The aim is to find the biaxial strain in the (001) plane for which CeNiSi2 (Cmcm) has a volume per atom of 16.563 Å³, with a tolerance of 0.030 Å³. Each run is a calculation with PBE in GPAW. Results can be looked up for the settings -3, -2, -1 and 0 %, but not for any intermediate setting.

The search begins with a run at 0 %. The result is 17.030 Å³. At this point the result is too high. It is known that stretching a crystal usually gives it more volume. The search therefore continues with -1 %, and the value becomes 16.804 Å³.

Drawing a straight line through the last two results, we expect the target at about -2.1 %. The run at -2 %, the nearest setting we can use, gives 16.578 Å³. Since this is within the tolerance, the search is complete.